Dependence of the effective hole mass of WMoS4 (Pm) on biaxial strain in the (001) plane

The aim was to find the biaxial strain in the (001) plane for which the effective hole mass of WMoS4 (Pm) equals 0.586 mₑ within 0.004 mₑ. All runs used PBE+D3(BJ) in GPAW 26.7.0. Calculations are available only at the following settings: 0, +0.75, +1.5 and +2.25 %.

The first run, at 0 %, gives 0.669 mₑ. The first run used the extreme setting and returned a value that was too high. This left settings on a single side of it, of which +1.5 % was tried next. The result was 0.610 mₑ. The straight line through the last two points meets the target at roughly +2.11 %. We therefore ran +2.25 %, the nearest available setting, and obtained 0.587 mₑ. This agrees with the target of 0.586 mₑ within the tolerance, and the search ends after three runs.